The question is which of 10 crystals of space group Pmm2 has an effective electron mass of 0.28 mₑ, within 0.02 mₑ. The effective electron mass is calculated with PBEsol in GPAW 26.7.0, one candidate at a time.

Earlier calculations give the band gap for every candidate. They are listed here.

| candidate | band gap (eV) |
|---|---|
| Rb2Li2SeS | 2.544 |
| KLaHf2O6 | 3.505 |
| Al2In4As3P3 | 0.655 |
| MgZnSeS | 1.962 |
| Hf3SnO8 | 2.768 |
| Sr2HfPbO6 | 0.983 |
| Zn8Te7Se | 1.029 |
| ZnCdSeS | 0.910 |
| Mg2Zn2SeS3 | 2.093 |
| Ba4ZrTi2SnO12 | 2.711 |

Earlier results for crystals of space group Pmm2 show a trend. Those with a larger band gap mostly have a larger effective electron mass. This trend guides the choice of candidates. The search starts with Zn8Te7Se. The result is 0.09 mₑ. This is too low. So a crystal with a larger band gap is next: MgZnSeS, with 1.962 eV. It gives 0.18 mₑ. A linear estimate from the last two results points to a band gap near 2.999 eV. The closest remaining candidate is Hf3SnO8 (2.768 eV). Its result is 0.45 mₑ. From a straight line through the last two results, the band gap should be about 2.261 eV. Mg2Zn2SeS3, with 2.093 eV, is the nearest one left. It gives 0.19 mₑ. A straight line through the last two results puts the target at a band gap of about 2.327 eV. Of the crystals left, Rb2Li2SeS comes nearest, with 2.544 eV. It gives 0.28 mₑ. This crystal meets the target. No further candidates were checked.